The task: find the biaxial strain in the (11-20) plane at which CdHgAsI (R3m) has a volume per atom of 35.458 Å³, give or take 0.050 Å³. Each trial is a PBE calculation run in VASP. Only the settings 0, +0.75, +1.5 and +2.25 % are open to us, so we work with these.

Run one is at 0 % and yields 35.333 Å³.

The current value is too low, and stretching a crystal usually gives it more volume. Both together point to +0.75 % as the next setting. Running it gives 35.604 Å³. The target of 35.458 Å³ lies between the results for 0 % and +0.75 %, which are neighbours among the available settings, but neither result is within the tolerance. The closest is 0 %, with 35.333 Å³. A straight line between the two results would reach the target at about +0.35 %.